The question is at which number of layers the band gap of PbSe (Cmcm) reaches 0.94 eV, within 0.02 eV. This is answered by calculations with PBE in GPAW 26.7.0. Geometries were taken from a previous relaxation with rev-vdW-DF2. Calculations can be carried out at 1, 2, 3 and 4 layers only.

At 1 layer, a value of 1.33 eV is obtained.

A result that is too high at the edge of the range leaves only one direction open. Accordingly, 2 layers was chosen next, giving 1.06 eV.

The last step went the right way but not far enough, so 4 layers is tried next. It gives 0.89 eV.

The target lies between the results at 2 layers and 4 layers, so 3 layers is tried next. It gives 0.95 eV.

The target of 0.94 eV is thus met within tolerance, and the search stops here.